Which of 8 films with (110) faces has an ionisation energy of 4.62 eV, within 0.04 eV? We calculate the ionisation energy of one candidate at a time with BLYP in VASP. The structures come from an earlier relaxation with PBEsol. The table below shows the band gap of every candidate, taken from earlier calculations.

\begin{tabular}{lrrr}
\hline
candidate & crystal structure & film & band gap (eV) \\
\hline
Al2SbAs(110) & – & 8 Å, Sb at the surface & 0.65 \\
GaAlN2(110) & P4/mmm & 10.3 Å & 0.63 \\
Al2AsP(110) & – & 8 Å, P at the surface & 1.37 \\
Ge(110) & Ia-3 & 4.9 Å, H-capped & 1.38 \\
AlAs(110) & – & 8 Å, As at the surface & 1.27 \\
BeSnP2(110) & I-42d & 7.6 Å & 0.75 \\
ScPdSb(110) & half-Heusler & 4.4 Å & 0.47 \\
HfPtSn2Te8(110) & – & 11 Å, Hf at the surface & 0.30 \\
\hline
\end{tabular}

Earlier data on films with (110) faces suggest that the band gap and the ionisation energy rise together: a larger band gap mostly comes with a higher ionisation energy. The choice of candidates follows this.

The first candidate is Al2AsP(110), and its ionisation energy comes out at 5.31 eV. Too high. We turn to BeSnP2(110), whose band gap is smaller at 0.75 eV, and obtain 5.04 eV. That is too high, so we pick a crystal with a smaller band gap: HfPtSn2Te8(110), with 0.30 eV. It gives 4.62 eV. This crystal fits the target, and the search finishes after three runs.